The question here is at which pressure the maximum zone-centre phonon frequency without LO shift of Sc3InN4 (Pm-3m) reaches 510 cm⁻¹, within 4 cm⁻¹. We answer it with calculations using MACE-MPA-0 in MACE 0.3.16. Calculations are available only at the following settings: 0, 5, 10, 15 and 20 GPa.

We start at 15 GPa, which gives 548 cm⁻¹.

That is too high, and one run alone does not show which way to go, so a second run is made at 5 GPa. It gives 511 cm⁻¹.

That is close enough to the target of 510 cm⁻¹, and the search ends after two runs.